Finding a target transverse speed of sound among crystals of three elements

There are 13 crystals of three elements to choose from, and the goal is a transverse speed of sound of 2.95 km/s within 0.09 km/s. Candidates are calculated in turn with PET-OMAD-S in UPET.

Earlier calculations already provide the mean nearest-neighbour distance of all candidates:

```
candidate  structure  mean nearest-neighbour distance (Å)
Mg3ZnTe4       P-43m                                2.702
Y3Mg2In        P-3m1                                3.194
CuScO2      P6_3/mmc                                1.887
K7NaS4         P-43m                                3.111
Al3BP4         P-43m                                2.158
ZrHfN2          P3m1                                2.252
Al2Ru3Si       P-3m1                                2.530
Na7LiS4        P-43m                                2.752
ZrTaC2         P-3m1                                2.260
MgZnO2          P3m1                                1.973
GaMoAs          I4mm                                2.648
Hg3Te2S         P3m1                                2.680
InBiS3           R3c                                2.602
```

Earlier results for crystals of three elements show that those with a larger mean nearest-neighbour distance mostly have a lower transverse speed of sound. That guides the choice of the next candidate. The search begins with Y3Mg2In, which gives 2.12 km/s. Too low. The next candidate is Na7LiS4, whose mean nearest-neighbour distance is smaller at 2.752 Å, and it gives 2.91 km/s. That is within the tolerance, so this crystal is the one being looked for.